We want to find the biaxial strain in the (010) plane at which MnBiS3 (C2/m) attains a minimum direct gap of 0.913 eV, to within 0.006 eV. This is done with a series of calculations using r2SCAN+rVV10 in VASP. Before these calculations, the crystal structures had been relaxed with a different method, namely rev-vdW-DF2. For this question we are restricted to runs at 0, +0.75, +1.5 and +2.25 %.

The first run, at 0 %, gives 0.817 eV. The first run already used a setting at one end of the available range, and its value came out too low. Only settings on one side of it are therefore left to try, so the search moves on to +1.5 %, which gives 0.930 eV.

Because the target falls between the values found at 0 % and +1.5 %, we next try +0.75 %, which gives 0.915 eV. The result is close enough to the target value of 0.913 eV to fall within the tolerance, and the search is complete after three runs. The runs, interpolated, put the setting for exactly 0.913 eV at approximately +0.735 %.